Share of I replaced by Cl needed for a target volume per atom in IF3 (Cmc2_1)

At which share of I replaced by Cl does the volume per atom of IF3 (Cmc2_1) reach 15.8 Å³, within 0.1 Å³? Calculations with rev-vdW-DF2 in VASP 6.6.1 answer this. Values are available at 0, 25, 50, 75 and 100 %. Other settings have no entries.

First run: at 0 %, 17.3 Å³.

The first result, from an end setting, was too high. Settings on one side are all that is left. We try 25 % next. The result is 16.7 Å³.

The direction is right, but the step was too small. A run at 75 % gives 15.4 Å³.

A linear estimate places the target at about 60 %. So the next run is at 50 %, which gives 16.0 Å³.

No available setting works. 50 % gives a result on one side of 15.8 Å³ and 75 % on the other. They are neighbours. Both miss the tolerance. The nearest result is 16.0 Å³, from 50 %. Interpolating between the two gives about 58 %.